Objective: find the biaxial strain in the (001) plane at which the strain normal to the plane of Hg5Te3Se2 (C2) reaches 1.57 %, within 0.40 %. Method: PBE calculations in Quantum ESPRESSO. Calculations can be carried out for -3, -1.5, +1.5 and +3 % only, and at no other setting.

Run 1 at -3 %: 3.51 %. A crystal that is stretched in a plane usually gets thinner across it. With the value too high, this points to +1.5 % as the next setting. Result: -1.78 %. The last two runs, joined by a straight line, give an estimate of about -1.3 %. The next run is at -1.5 %, the nearest setting available, and gives 1.74 %. The target of 1.57 % is met within tolerance, and the search stops here.